Searching films with (001) faces that contain oxygen for a chosen electron affinity

Among 8 films with (001) faces that contain oxygen, one with an electron affinity of 6.103 eV within 0.200 eV is the goal. We compute the electron affinity candidate by candidate with r2SCAN in VASP.

Earlier calculations supply the band gap for all candidates, and the table below lists them.

```
candidate      crystal structure    film  band gap (eV)
Ta2ZnO6(001)            P4_2/mnm  18.3 Å            3.0
Al2Si2O7(001)               C2/c  13.2 Å            5.5
Na2Be2O3(001)             P2_1/c   4.9 Å            3.6
BiPO4(001)                  Cmcm   7.2 Å            4.6
SnO2(001)                   Pbcn   5.2 Å            1.4
In2O3(001)                  C2/m   6.6 Å            1.4
BiVO4(001)                I4_1/a   5.8 Å            3.0
TaFeO4(001)               P2_1/c  10.2 Å            1.0
```

The choice follows a trend from earlier results for films with (001) faces that contain oxygen: those with a larger band gap mostly have a smaller electron affinity. A calculation for BiPO4(001), the first candidate, yields 2.858 eV. That is too low, so the next candidate has a smaller band gap: SnO2(001), at 1.4 eV. It gives 6.168 eV. This meets the target of 6.103 eV, so this crystal is the one sought.